# Finding the thickness of a film with (110) faces that gives CdTe (zinc blende) a set minimum direct gap

We sought the thickness of a film with (110) faces at which the minimum direct gap of CdTe (zinc blende) reached 2.727 eV to within 0.020 eV, using PBE0@PBE calculations in GPAW 26.7.0. Structural relaxation had been done separately, with PBEsol. The search was limited to the settings for which runs were possible, namely 6.9, 11.5, 16.1 and 20.6 Å.

The first run, at 16.1 Å, gave 2.566 eV. The result fell short of the target. To find the direction, a second run followed at 6.9 Å, which gave 2.942 eV. The results at 6.9 Å and 16.1 Å bracketed the target. A run at 11.5 Å, between the two, gave 2.728 eV. It was within the tolerance, so the search stopped there.

For reference, the table gives every run in the order it was made.

```
thickness (Å)	minimum direct gap (eV)
16.1	2.566
6.9	2.942
11.5	2.728
```